## Search among crystals of four elements for a target maximum zone-centre phonon frequency without LO shift

The target is a maximum zone-centre phonon frequency without LO shift of 469.8 cm⁻¹, within 20.0 cm⁻¹. The candidates are 11 crystals of four elements. Each run uses PET-OMat-S in UPET on one candidate.

Previous calculations provide the mean nearest-neighbour distance of all candidates. The table below lists them.

```
candidate           mean nearest-neighbour distance (Å)
MnZnNiO4 (Imma)                                  1.9524
AlTlSeS (R3m)                                    2.7062
K2HfMoO6 (P4/mmm)                                2.1421
ZrInAuPd (P4mm)                                  2.9040
RbYBr2Cl2 (R3m)                                  2.8999
AlIn2SbAs4 (P3m1)                                2.6331
MnFe2Ni5Pt2 (P4mm)                               2.5321
ZrHf2MoO8 (P2)                                   2.0569
LaRu2BiO6 (P4/mmm)                               2.1511
Ni2Pd3PtSi3 (Amm2)                               2.3784
ZnTlAsSe (R3m)                                   2.5570
```

Among crystals of four elements, a larger mean nearest-neighbour distance mostly goes with a lower maximum zone-centre phonon frequency without LO shift. The search uses this to pick candidates. Candidate 1 is MnFe2Ni5Pt2, with a maximum zone-centre phonon frequency without LO shift of 266.2 cm⁻¹. Too low a value calls for a smaller mean nearest-neighbour distance. The next candidate is LaRu2BiO6, at 2.1511 Å. The result is 695.0 cm⁻¹. A straight line through the last two results puts the target at a mean nearest-neighbour distance of about 2.3512 Å. Among the remaining candidates, Ni2Pd3PtSi3 comes nearest, at 2.3784 Å. It gives 382.8 cm⁻¹. This search found no crystal that meets the target of 469.8 cm⁻¹. After three runs, the expected mean nearest-neighbour distance lies between 2.1511 Å and 2.3784 Å. None of the candidates not yet tried has a value there. The closest result came from Ni2Pd3PtSi3, at 382.8 cm⁻¹.